# Finding a crystal with a given ionisation energy among films with (11-20) faces that contain chlorine

Among 8 films with (11-20) faces that contain chlorine, I searched for one whose ionisation energy is 7.305 eV to within 0.060 eV. Each candidate was calculated separately with HSE06 in VASP 6.6.1. The geometries come from a prior relaxation with PBEsol. From earlier calculations I already have the band gap for every candidate, as shown in the following table.

| candidate | crystal structure | film | band gap (eV) |
|---|---|---|---|
| Cd2AsCl(11-20) | P3m1 | 6.6 Å | 1.7 |
| Cd2PCl(11-20) | P3m1 | 8.6 Å | 1.7 |
| LiAgCl2(11-20) | R3m | 4.0 Å | 4.8 |
| CuCl(11-20) | wurtzite | 9.3 Å | 3.0 |
| Li2BrCl(11-20) | P3m1 | 8.0 Å | 6.5 |
| Mg2AsCl(11-20) | R3m | 8.7 Å | 1.6 |
| Tl2BrCl(11-20) | R-3m | 4.5 Å | 4.5 |
| LiCuBrCl(11-20) | P3m1 | 9.7 Å | 3.9 |

For films with (11-20) faces that contain chlorine, earlier results show that a larger band gap mostly goes with a higher ionisation energy, and I choose the next candidate on that basis.

My first calculation was for LiCuBrCl(11-20). It gave 6.414 eV.

The result is below the target. Next came Li2BrCl(11-20), with a larger band gap of 6.5 eV, which gave 8.127 eV.

The two latest results, joined by a straight line, point to a band gap of roughly 5.3 eV. I chose LiAgCl2(11-20), whose band gap of 4.8 eV is closest, and got 7.298 eV.

This crystal is the one I was looking for.